# Finding a target density among crystals that contain titanium

Question: which of 16 crystals that contain titanium has a density of 5.5 g/cm³, within 0.2 g/cm³? Density was calculated one candidate at a time with HSE06 in the unnamed code. The table lists the candidates and their mean atomic mass, which is known in advance.

| candidate | mean atomic mass (u) |
|---|---|
| TiSi (NiAs type) | 38 |
| Ti2NiPtGe2 (P-4m2) | 82 |
| Ti2CN (Pnnm) | 30 |
| HfTiO4 (P2_12_12_1) | 48 |
| Ti3Sn (Cu3Au type) | 66 |
| Ti2NbMoN2 (Imm2) | 52 |
| Ti2Al5Ag (Amm2) | 42 |
| MgTiO3 (R-3) | 24 |
| Mg2HfTiO6 (R3) | 37 |
| Ti3Ta3SiGe2 (P-62m) | 96 |
| Ti2GaC (R-3m) | 44 |
| Ti3N2 (R-3m) | 34 |
| TiTa3Si2 (Fmm2) | 108 |
| Ti2TaPd3Ge3 (Amm2) | 90 |
| Mg2TiGeSe6 (R3) | 64 |
| TiGeP2O (Cc) | 40 |

Earlier results for crystals that contain titanium show that those with a higher mean atomic mass mostly have a higher density. That guides the choice here. Starting with Ti2TaPd3Ge3, the density comes out as 9.7 g/cm³. Too high, so next a crystal with a lower mean atomic mass: Ti2GaC (44 u), which gives 5.5 g/cm³. That is close enough to 5.5 g/cm³ to be within the tolerance, so this crystal is the one sought.